In this exercise, the band gap of 11 crystals of 5 elements is calculated candidate by candidate with r2SCAN in GPAW, until one is found at 1.1 eV within 0.1 eV. The mean atomic mass of each candidate is already known and is listed below.

```
candidate	structure	mean atomic mass (u)
Al2Ga3In4BSb10	C2	98
Hf2TiSnPb4O12	I4mm	77
MgCdWGeO6	R3	49
NaLiTaNbSe6	Amm2	78
CuAgHgGeSe4	Aem2	95
ZrSiGeSnO8	Pmmm	37
CaAlInTe2S2	C2	72
Mg2Ge2SeC2S	Fmm2	41
Zn2Cd2TeSe2S	Pmm2	84
Cs2SnI4BrCl	I4mm	112
BaSrNiWO6	F-43m	56
```

Among crystals of 5 elements, a higher mean atomic mass has mostly gone together with a smaller band gap in earlier results. We use this tendency to choose among the candidates.

The first calculation, for MgCdWGeO6, yields a band gap of 1.9 eV.

This is too high, so a crystal with a higher mean atomic mass is taken next: CaAlInTe2S2, with a mean atomic mass of 72 u. It gives 2.7 eV.

For CaAlInTe2S2, the value moved away from the target rather than toward it. The mean atomic mass is therefore not the only factor, and the search goes on. Since the value is too high, the next candidate should have a higher mean atomic mass. We choose Cs2SnI4BrCl (112 u), which gives 0.8 eV.

Joining the last two results by a straight line, we expect the target at a mean atomic mass of roughly 106 u. Among the candidates left, Al2Ga3In4BSb10 (98 u) is nearest, and its result is 0.4 eV.

The rule of thumb fails for Al2Ga3In4BSb10, whose result lies further from the target. Other factors besides the mean atomic mass must play a part. We continue the search. As the result is too low, we proceed to NaLiTaNbSe6, whose mean atomic mass of 78 u is lower. The calculation gives 1.0 eV.

The result matches the target of 1.1 eV within the tolerance, so this is the crystal we were looking for.